We search 12 crystals that contain phosphorus for a crystal whose minimum direct gap is 0.97 eV to within 0.02 eV. Each candidate is calculated separately with PBE, using CP2K 2026.2. Before these calculations, all structures were relaxed with a different method, rev-vdW-DF2.

The following table lists the candidates together with their known mean atomic mass.

```
candidate	structure	mean atomic mass (u)
In2PBr	P-6m2	85.13
NiPS3	C2/m	37.17
Ga2PCl	P-6m2	51.47
Ga2PBr	P-6m2	62.58
AlB3P4	Pmm2	22.91
Al2PCl	P-6m2	30.10
InPb2PO6	Pmm2	65.62
Al2B2PN3	Pmm2	18.57
GaBP2	P-6m2	35.62
In2PCl	P-6m2	74.02
PtSnP2Se6	C2	84.96
NiPO3	C2/m	27.53
```

The choice is guided by earlier results for crystals that contain phosphorus, in which a higher mean atomic mass mostly goes with a smaller minimum direct gap.

1. We start with NiPO3, which gives 1.25 eV.
2. The result lies above the target, so we pick Ga2PCl, whose mean atomic mass of 51.47 u is higher. Its result is 0.85 eV.
3. We next take NiPS3, whose mean atomic mass of 37.17 u is closest to the linear estimate of 44.29 u from the last two results. It gives 0.92 eV.
4. A linear estimate from the last two results places the target near a mean atomic mass of 26.96 u. The nearest remaining candidate is Al2PCl (30.10 u), which yields 1.12 eV.
5. From a straight line through the two most recent results, the target corresponds to a mean atomic mass of about 35.40 u. The closest remaining crystal is GaBP2 (35.62 u), with a result of 0.96 eV.

That is within the tolerance, so the search ends with this crystal.